Runs with PBEsol in VASP are used to find the biaxial strain in the (001) plane at which Al4SbAs2P (Pmm2) reaches a maximum zone-centre phonon frequency without LO shift of 401.94 cm⁻¹. A deviation of up to 0.50 cm⁻¹ is accepted. The runs are limited to 0, +1, +2 and +3 %.

At +1 %, the first run yields 409.05 cm⁻¹. Too high so far. To find the direction, we try +3 %. The result is 402.07 cm⁻¹. This falls within the tolerance of the target value, 401.94 cm⁻¹. The search ends after two runs.